Dependence of the band gap of AlGa3O6 (Cm) on strain along [001] under uniaxial stress

The question is which strain along [001] under uniaxial stress brings the band gap of AlGa3O6 (Cm) to 2.33 eV, within 0.01 eV. It is answered by PBE calculations carried out with VASP. Runs are available at -1, 0, +1 and +2 % and at no intermediate or further settings.

Starting at +1 %, the calculated value is 2.38 eV. The value is above the target, and the direction of change is not yet known, so a second run is done at 0 %, giving 2.42 eV. A linear estimate based on the last two runs gives +2.2 %. This is rounded to the nearest available setting, +2 %, which gives 2.33 eV. This is sufficiently close to the target of 2.33 eV, so the search ends after three runs.